**A target formation energy among crystals that contain zinc**

We screen 14 crystals that contain zinc for a formation energy of -0.61 eV/atom, with a tolerance of 0.06 eV/atom. Each calculation uses SevenNet-0 in SevenNet and treats a single candidate. The table below lists the known mean atomic mass of each candidate.

```
candidate	mean atomic mass (u)
ZnGeO3 (C2/m)	37.2
Li3ZnSn (R3m)	41.0
MnZn4S5 (P6_3mc)	47.7
Zn5GeO6 (P3m1)	41.3
Zn3HgSe2S2 (P3m1)	77.3
Mg6ZnCd3O10 (Pm)	35.4
Mg3Zn2CdTe6 (Pm)	90.1
Zn4FeCu (P6/mmm)	63.5
ZnGa2Cd2GeO8 (Cm)	45.0
Mn2ZnNi (P4/mmm)	58.5
MgZn2SnO4 (C2/m)	42.2
Zn3CdHgS5 (R3m)	66.9
ZnGeTe2 (R-3m)	98.3
Zn3BeS4 (P3m1)	41.7
```

Previous results on crystals that contain zinc indicate that the formation energy is mostly higher where the mean atomic mass is higher. The search relies on this trend.

1. ZnGa2Cd2GeO8 is calculated first. The result is -1.50 eV/atom.
2. The value lies below the target, so we move to a higher mean atomic mass. Zn3HgSe2S2 has 77.3 u and gives -0.59 eV/atom.

This crystal is therefore the one sought, and the search ends.